# Finding the strain along [001] under uniaxial stress that gives KZnF3 (cubic perovskite) a set volume per atom

At which strain along [001] under uniaxial stress does KZnF3 (cubic perovskite) reach a volume per atom of 13.393 Å³, within 0.010 Å³? PBEsol calculations in VASP answer this. Runs can be made at -2, -1, 0, +1 and +2 % only.

The run at 0 % comes out at 13.367 Å³. Because stretching a crystal usually gives it more volume, a value that is too low calls for +1 %. Result: 13.429 Å³. Result: no setting found. 13.393 Å³ falls between the values for 0 % and +1 %. Closest: 0 % (13.367 Å³). Straight-line estimate: about +0.4 %.